The task was to find the biaxial strain in the (0001) plane that brought the band gap of Mg3ZnSi2O8 (R-3m) to 3.410 eV, within 0.020 eV. Calculations were done with PBE in Quantum ESPRESSO. Only the settings 0, +0.8, +1.6 and +2.4 % were accessible to the calculations.

The search began at 0 %, with a result of 3.569 eV. Because the first run, at an extreme setting, already gave a value that was too high, the search could only move in one direction. +0.8 % came next and gave 3.418 eV. That result lay close enough to the target of 3.410 eV, so no further runs were made.